Finding a work function match among films that contain copper

Which of 11 films that contain copper has a work function of 3.3 eV, within 0.1 eV? Candidates are calculated one by one with PBEsol in the unnamed plane-wave code. Earlier calculations supply mean nearest-neighbour distance for all candidates, listed below.

```
candidate          crystal structure                     film  mean nearest-neighbour distance (Å)
Al5Ni2Cu3(010)                    Cm                    8.0 Å                                 2.42
Sc3AlCu2(101)                 P4/mmm                    6.1 Å                                 2.66
Ni2Cu7(10-10)                  P-31m                   15.0 Å                                 2.45
Al6In4Co5Cu5(110)                  –  10 Å, In at the surface                                 2.45
ZnCu(11-20)                     R-3m                    6.6 Å                                 2.50
Th2Cu(101)                    I4/mcm                    4.4 Å                                 2.78
La2CoCuO6(11-20)                 R-3                    8.2 Å                                 1.96
Ni3Cu(111)                         –   8 Å, Cu at the surface                                 2.43
LaCuAuGe2(100)                 I-4m2                    8.5 Å                                 2.61
Cu3Sn2Bi(10-10)                    –  11 Å, Bi at the surface                                 2.56
Cu2Ru3(111)                        –  11 Å, Cu at the surface                                 2.62
```

Earlier results on films that contain copper show a trend: where mean nearest-neighbour distance is larger, work function is mostly smaller. Candidates are chosen with this in mind. Cu2Ru3(111) is run first and gives 4.8 eV. This is too high, so a crystal with a larger mean nearest-neighbour distance comes next: Th2Cu(101), whose mean nearest-neighbour distance is 2.78 Å. It gives 3.3 eV. Target met. This crystal ends the search after two runs.